This entry searches 12 crystals that contain lithium for a minimum direct gap of 5.272 eV, within 0.100 eV. Each candidate is calculated in turn with r2SCAN in VASP.

Below is the mean nearest-neighbour distance for every candidate. These values were calculated earlier.

\begin{tabular}{lrr}
\hline
candidate & structure & mean nearest-neighbour distance (Å) \\
\hline
RbLiH2 & P4/mmm & 2.70 \\
Li7TaAs4 & C2/c & 2.55 \\
LiLaTa2O7 & I-4m2 & 2.02 \\
CaLiSb & P4/nmm & 2.97 \\
Li2TaBiO6 & R3 & 1.98 \\
Li2ZnSnS4 & I-4 & 2.37 \\
LiSiBSe4 & I-4 & 2.17 \\
K2LiSbI6 & Fm-3m & 3.20 \\
LiScO2 & Pnma & 1.99 \\
Li8ZrSnO8 & Amm2 & 1.94 \\
Li3VO4 & Pnma & 1.80 \\
LiPN2 & I-42d & 1.75 \\
\hline
\end{tabular}

Within crystals that contain lithium, the minimum direct gap is mostly smaller where the mean nearest-neighbour distance is larger. Earlier results show this trend. It guides which candidate comes next.

The search starts with CaLiSb. The result is 1.198 eV. The result is below the target. The next candidate should have a smaller mean nearest-neighbour distance. LiPN2, at 1.75 Å, gives 5.298 eV. This crystal is the match. The search took two runs.